ZnO (rock salt): the biaxial strain in the (001) plane is sought at which the volume per atom equals 10.346 Å³ within 0.010 Å³. Runs use PET-OMat-S in UPET 0.3.1. The available settings are limited to -1.6, -0.8, 0, +0.8 and +1.6 %.

Run 1 at 0 % yields 10.222 Å³. Stretching a crystal usually gives it more volume. With the value too low, the next run uses +1.6 % and gives 10.341 Å³. The result lies within tolerance. Total: two runs.